Selection among crystals of space group P4_2/mnm by lattice parameter a

The aim is to find, among 8 crystals of space group P4_2/mnm, a crystal whose lattice parameter a equals 6.158 Å to within 0.010 Å. Candidates are evaluated successively by WC calculations with GPAW 26.7.0. For every candidate, the mean atomic mass is available beforehand and is summarized in the table.

| candidate | mean atomic mass (u) |
|---|---|
| FeF2 | 31.28 |
| TiO2 | 26.62 |
| WO2 | 71.95 |
| WSe2 | 113.93 |
| BeO | 12.51 |
| SnO2 | 50.24 |
| HfO2 | 70.16 |
| ZrO2 | 41.07 |

Within crystals of space group P4_2/mnm, a higher mean atomic mass has mostly been found together with a larger lattice parameter a in previous results, and this observation informs which candidate is examined next. We begin with BeO, for which the lattice parameter a comes out as 4.639 Å. With the result too low, WSe2 is selected for its higher mean atomic mass (113.93 u). Its calculated value is 6.157 Å. Accordingly, this is the crystal in question, and the search ends here.